We search for the biaxial strain in the (0001) plane that brings the minimum direct gap of Pt2SnS6 (P-3m1) to 1.112 eV. The tolerance is 0.008 eV. All runs use PBE+D3(BJ) in VASP 6.6.1. The settings available for runs are -2, -1, 0, +1 and +2 %, and no others.

A run at +1 % comes first. It gives 1.041 eV.
Too low so far. To find the direction, we try -1 %. The result is 1.114 eV.
This falls within the tolerance of the target value, 1.112 eV. The search ends after two runs.
Exactly 1.112 eV would fall at about -0.95 %, interpolated between the runs.